We determine at what biaxial strain in the (001) plane the volume per atom of SnO2 (rutile) comes to 12.56 Å³ within a tolerance of 0.04 Å³. The calculations are carried out with PBE+D3(BJ) in Quantum ESPRESSO 7.5. The setup permits computations at 0, +1.5, +3 and +4.5 %, and no further settings are included in the series.

The search opens with a run at 0 %, which gives 12.33 Å³.

As the current result is too low and stretching a crystal usually gives it more volume, the search continues on the side this indicates, with +1.5 %. That run gives 12.58 Å³. Since this falls inside the tolerance, the search ends, after two runs in total.